**Search over biaxial strain in the (001) plane for a target Poisson's ratio of ZnTe (zinc blende)**

The biaxial strain in the (001) plane is sought at which the Poisson's ratio of ZnTe (zinc blende) comes to 0.2891, to within 0.0007. Runs use PBEsol with Quantum ESPRESSO. The entries for this crystal cover -0.8, 0, +0.8 and +1.6 % and no other settings.

Starting at 0 %, the run gives 0.2991. Too high so far. A second run at +0.8 % fixes the direction and gives 0.2937. The last two results, joined by a straight line, point to about +1.48 %. At +1.6 %, the nearest setting, the result is 0.2893. This value is close enough to 0.2891, so no further runs are needed. Total: three runs.

The table that follows lists each run described above, in order.

```
strain (%),Poisson's ratio
0,0.2991
0.8,0.2937
1.6,0.2893
```